# Worked exercise: finding the strain along [001] under uniaxial stress that gives Sc2Ga5InN8 (P-42m) a chosen density

Problem: at which strain along [001] under uniaxial stress does the density of Sc2Ga5InN8 (P-42m) reach 5.811 g/cm³, within 0.004 g/cm³? We answer this with calculations using GFN1-xTB in tblite 0.8.0. The allowed settings are -2, -1, 0, +1 and +2 %, and no others.

A first calculation at -2 % yields 5.829 g/cm³.

We have a value that is too high. It is known that stretching a crystal usually lowers its density. That points the search toward 0 %. With 0 % we obtain 5.790 g/cm³.

A straight line through the last two runs reaches the target at about -1.1 %. The nearest available setting is -1 %. It gives 5.811 g/cm³.

The result agrees with the target 5.811 g/cm³ within the tolerance. We stop after three runs.